## Finding the share of Ni replaced by Pt that gives Fe3CoNi2 (P3m1) the wanted lattice parameter c

We look for the share of Ni replaced by Pt at which Fe3CoNi2 (P3m1) has a lattice parameter c of 4.98 Å, within 0.01 Å, and run SevenNet-0 calculations in SevenNet to find it. Only 0, 8.33, 16.67 and 25 % are available as settings for the runs.

We start at 16.67 % and get 4.95 Å. Since the value is too low and one point gives no direction, we add a run at 8.33 %, which yields 4.93 Å. A straight line through the last two runs reaches the target at about 29.2 %. The nearest available setting is 25 %, which gives 4.98 Å. That is within the tolerance, so no further runs are needed.

The following table collects the runs described above in the order in which they were carried out.

| share replaced (%) | c (Å) |
|---|---|
| 16.67 | 4.95 |
| 8.33 | 4.93 |
| 25 | 4.98 |